Among 10 crystals of space group R-3m, one with a transverse speed of sound of 3.45 km/s within 0.10 km/s is sought. Candidates are calculated one after another using PET-OMat-S in UPET.

Each candidate's volume per atom has been determined in earlier calculations. The values are as follows.

```
candidate,volume per atom (Å³)
Al4Ni2AgRu,13.493
Ti3Co4Cu,12.478
Zr2Nb2MoC5,11.819
YSc6N7,11.974
K4SnP2,38.067
Ir3Ru4,14.101
In2Co3Te2,19.180
Pb5SeS4,27.629
Zr5HfN8,13.646
KLi6Sc,27.671
```

Among crystals of space group R-3m, a larger volume per atom has in earlier results mostly gone together with a lower transverse speed of sound, and the selection follows this relation. Calculated first, K4SnP2 has a transverse speed of sound of 1.87 km/s. This is too low, so a crystal with a smaller volume per atom is taken next: KLi6Sc, whose volume per atom is 27.671 Å³. It gives 2.14 km/s. A result below the target calls for a crystal with a smaller volume per atom. The next candidate, In2Co3Te2 (19.180 Å³), gives 2.21 km/s. As the result falls short of the target, the next candidate has a smaller volume per atom. This is Zr2Nb2MoC5, at 11.819 Å³, which gives 4.61 km/s. A linear estimate from the last two results puts the target near a volume per atom of 15.377 Å³. The nearest remaining candidate is Ir3Ru4, at 14.101 Å³, which yields 3.51 km/s. With its result inside the tolerance, this crystal is the one sought, and no further candidates are examined.